Among 9 crystals of space group Cm, we look for one with a mean nearest-neighbour distance of 2.243 Å, to within 0.030 Å. Candidates are calculated one after another with PBEsol in the unnamed code. The table below lists the mean atomic mass of every candidate, known beforehand.

| candidate | mean atomic mass (u) |
|---|---|
| La2C2SO | 58 |
| InBN2 | 38 |
| B2AsN | 28 |
| Hf3Ta3BC5 | 96 |
| TiNb2WO8 | 45 |
| Zr2NbSiN2 | 55 |
| Pd2Pt2SiGe | 117 |
| Al3AsP2 | 36 |
| Zn2AlAgS3O | 47 |

Earlier results for crystals of space group Cm show that those with a higher mean atomic mass mostly have a larger mean nearest-neighbour distance. This guides the choice of the next candidate.

For the first candidate, Pd2Pt2SiGe, the result is 2.445 Å. The result is too high. With a lower mean atomic mass of 58 u, La2C2SO is next and gives 2.110 Å. Below the target: the next choice is Hf3Ta3BC5, with a higher mean atomic mass of 96 u, giving 2.242 Å. Its value matches the target of 2.243 Å within the tolerance, so this is the crystal we were looking for.